The band gap of Na3PS4 (I-43m) is to be brought to 3.31 eV, within 0.01 eV, by adjusting the strain along [111] under uniaxial stress. All runs use HSE06@PBE in GPAW. All calculations start from geometries previously relaxed with PBEsol. Only the settings 0, +1.5, +3 and +4.5 % are accessible to the calculations.

The search begins at 0 %, which gives 3.34 eV. An extreme setting was used for the first run, and the resulting value exceeded the target. The remaining settings all lie on one side of it. Of these, +1.5 % came next and gave 3.31 eV. This lies within the tolerance, and the search ends here.